# Finding the pressure that gives Al3InN4 (Pm-3m) a chosen volume per atom

Which pressure gives Al3InN4 (Pm-3m) a volume per atom of 9.067 Å³, within 0.020 Å³? To find out, we calculate the volume per atom with LDA in Quantum ESPRESSO at several settings. We can carry out runs at 0, 3, 6 and 9 GPa and at no other settings.

Starting at 0 GPa, we find 9.383 Å³. So far the value is too high. Physics gives a clear hint here: pressure lowers the volume per atom. Following that hint, we move to 3 GPa and obtain 9.272 Å³. The last two points, joined by a straight line, reach the target at about 8.5 GPa. At 9 GPa, the nearest setting, the result is 9.070 Å³. The search is finished, since this value is close enough to 9.067 Å³. It took three runs.